Using LAMMPS 22 Jul 2025 with EAM, we search for the strain along [1-100] under uniaxial stress at which the volume per atom of Al3Cu2 (P-3m1) equals 13.832 Å³, allowing 0.007 Å³. Runs can be performed at 0, +0.8, +1.6 and +2.4 %, but not at any intermediate setting.

Starting at 0 %, we obtain 13.726 Å³. So far the value is too low. We know that stretching a crystal usually gives it more volume, so the search continues with +1.6 % and obtains 13.814 Å³. Going further in the same direction, to +2.4 %, yields 13.848 Å³. Between the neighbouring settings +1.6 % and +2.4 % the result passes through 13.832 Å³, yet neither run falls within the tolerance. Of the two, +2.4 % is closer, giving 13.848 Å³. Interpolating linearly, we expect the target at roughly +2.02 %.

For reference, all of these runs are collected below in the order they were carried out.

```
strain (%)  volume per atom (Å³)
0                         13.726
1.6                       13.814
2.4                       13.848
```